# Looking for the right elastic constant C12 among crystals that contain selenium

There are 11 crystals that contain selenium to choose from, and the target is an elastic constant C12 of 33.0 GPa, within 1.0 GPa. Each candidate gets its own MACE-MPA-0 calculation in MACE 0.3.16.

Previous calculations supply the mean nearest-neighbour distance for all of the candidates, collected here.

| candidate | structure | mean nearest-neighbour distance (Å) |
|---|---|---|
| MgSnPbSe3 | P3m1 | 2.9263 |
| SnPb2SeS2 | P3m1 | 2.9844 |
| Mn4Te2SeS | R3m | 2.5956 |
| Fe2SbSe | P-6m2 | 2.5150 |
| MnGe3TeSe3 | P4/mmm | 2.8376 |
| GaNi4CuSe8 | F-43m | 2.4320 |
| MgHgTeSe | P3m1 | 2.6922 |
| InSe | rock salt | 2.9805 |
| Pb4TeSeS2 | R3m | 3.0779 |
| Ge3SeS2 | P-3m1 | 2.7467 |
| CoPb2TeSe2 | P3m1 | 2.7816 |

Earlier results for crystals that contain selenium show that those with a larger mean nearest-neighbour distance mostly have a lower elastic constant C12, which helps guide the choice. To begin, CoPb2TeSe2 is calculated. Its elastic constant C12 is 26.7 GPa. Below the target, then. Next in line is MgHgTeSe, chosen for its smaller mean nearest-neighbour distance of 2.6922 Å, and it gives 33.1 GPa. This is the crystal the search was looking for, found after two runs.